# Finding the biaxial strain in the plane normal to [001] that gives ZnSiP2 (chalcopyrite) the wanted energy above the undeformed crystal

At which biaxial strain in the plane normal to [001] does the energy above the undeformed crystal of ZnSiP2 (chalcopyrite) reach 9 meV/atom, within 1 meV/atom? I ran LDA calculations in the unnamed code to find out. The settings we could run are -3, -2.25, -1.5 and -0.75 %. Nothing in between was computed.

Starting point -0.75 %, result 1 meV/atom. The value so far is too low. Since the energy rises as the crystal is deformed further, the next run goes to -2.25 %, which gives 9 meV/atom. Close enough to the target of 9 meV/atom. Done after two runs.